Tuning the mean nearest-neighbour distance of Si4Ge11Sn (Pm) by biaxial strain in the (010) plane

The aim was to find the biaxial strain in the (010) plane at which the mean nearest-neighbour distance of Si4Ge11Sn (Pm) came to 2.481 Å, within 0.001 Å. The runs used GFN1-xTB in tblite 0.8.0. Only a fixed set of settings was available for the simulations: -1, 0, +1 and +2 %.

Starting at 0 %, the calculation returned 2.467 Å. The value so far was too low. Since stretching a crystal usually moves its atoms apart, the next run used +1 %, which gave 2.478 Å.

That step went the right way but not far enough, so the next run was at +2 %, further on. It gave 2.485 Å. Neither of the two neighbouring settings, +1 % and +2 %, gave a result within the tolerance, even though 2.481 Å lay between their values. The best of them was +1 %, with 2.478 Å. A straight line between the two results met the target at roughly +1.4 %.